Finding the biaxial strain in the (10-10) plane that gives Sc (hcp) the wanted minimum optical phonon frequency

The task is to find the biaxial strain in the (10-10) plane at which the minimum optical phonon frequency of Sc (hcp) reaches 124.10 cm⁻¹, within 0.70 cm⁻¹. We answer this with r2SCAN calculations in VASP 6.6.1. The settings we are able to run are 0, +0.75, +1.5 and +2.25 %, and no others.

The first run, at 0 %, gives 128.56 cm⁻¹. The first run used the setting at one end of the range, and its result was already too high. That leaves only the settings on one side, so the next run uses +1.5 %, which gives 121.91 cm⁻¹.

A linear estimate from the last two runs points to about +1.01 %. We take +0.75 %, the closest available setting, and get 125.44 cm⁻¹. Between +0.75 % and +1.5 % there is no further setting to try, and neither of them lands within the tolerance of the target. Of the two, +0.75 % comes closest with 125.44 cm⁻¹. If we draw a straight line between the results, 124.10 cm⁻¹ is reached at about +1.03 %.

For reference, here are all of the runs in the order they were carried out.

```
strain (%)  min. optical phonon at Γ (cm⁻¹)
0                                    128.56
1.5                                  121.91
0.75                                 125.44
```